**Screening crystals that contain nitrogen by mean nearest-neighbour distance**

Calculations with PET-OMAD-S in UPET are run on 17 crystals that contain nitrogen, one after the other, until one has a mean nearest-neighbour distance of 2.2394 Å within 0.0200 Å.

For each candidate, the mean atomic mass is known in advance. The values are:

```
candidate   structure  mean atomic mass (u)
Ga5Sb4N        P4/mmm                  85.0
ZnCN2           I-42d                  26.4
Ga4As3N         P-43m                  64.7
Al3As2N         I-4m2                  40.8
YSc3GaInN6         Cm                  41.0
SiGeSnN4           Pm                  39.4
Hf3Si3N8          P-6                  52.3
Y2Sc2AlN5         R3m                  36.5
TaNb2N3           R32                  68.1
AlGaInN3         P3m1                  42.3
HfNb5N6          Cmmm                  60.6
CaHfN2       I4_1/amd                  61.6
TiNbCN         P4/mmm                  41.7
ScGaN2           P2/m                  35.7
ZrTiNbN3         Imm2                  45.7
Zr2TaC2N         P3m1                  66.9
KNa2BN2        I4/mmm                  20.7
```

The choice is guided by earlier results for crystals that contain nitrogen. In these, the mean nearest-neighbour distance is mostly larger where the mean atomic mass is higher.

YSc3GaInN6 is calculated first. The mean nearest-neighbour distance is 2.1951 Å. The value is below the target, so we pick a higher mean atomic mass. AlGaInN3 has 42.3 u and gives 1.9501 Å. The result for AlGaInN3 moved away from the target, against the rule of thumb. The mean atomic mass is not all that counts. The search continues. To bring the value up, a crystal with a higher mean atomic mass is chosen. This is HfNb5N6 (60.6 u), which gives 2.1653 Å. Linear estimate: a mean atomic mass of about 66.9 u. Nearest candidate left: Zr2TaC2N, with 66.9 u. Result: 2.2448 Å. This crystal is the one that was looked for.